For SnPbO3 (cubic perovskite), the pressure is varied until the density comes to 9.357 g/cm³, within 0.020 g/cm³. The calculations use PBEsol in Quantum ESPRESSO 7.5. Only the settings 0, 3, 6 and 9 GPa are available for runs.

The first run, at 9 GPa, gives 9.651 g/cm³. Pressure raises the density. With the value too high, 3 GPa is the next setting, and it yields 9.351 g/cm³. That meets the target of 9.357 g/cm³. Search complete.